I looked for the pressure that gives In2SbP (R3m) a density of 5.719 g/cm³, allowing 0.030 g/cm³ either way. The calculations use PBEsol in GPAW. The available runs cover 0, 2, 4 and 8 GPa and nothing in between.

The first run, at 0 GPa, gives 5.363 g/cm³. At this point the value was too low, and it is known that pressure raises the density. Following that, I tried 4 GPa, which gave 5.724 g/cm³. This result meets the target within the tolerance, and two runs were enough. By interpolation between runs, the value would be exactly 5.719 g/cm³ at about 3.94 GPa.